Calculations with r2SCAN, performed in GPAW, are used to determine the pressure at which the density of SiSn (I-4m2) equals 5.943 g/cm³ to within 0.020 g/cm³. Within this study, a crystal can be evaluated at 0, 2, 4 and 6 GPa only.

The first run, at 0 GPa, gives 5.662 g/cm³. The result up to this point is too low. Given that pressure raises the density, the setting 2 GPa is examined next. It gives 5.814 g/cm³. According to a linear estimate based on the last two runs, the target should be met at about 3.7 GPa. At 4 GPa, the nearest setting that can be used, the result is 5.953 g/cm³. This is within the tolerance around the target, and no further runs are needed. The search required three runs in total.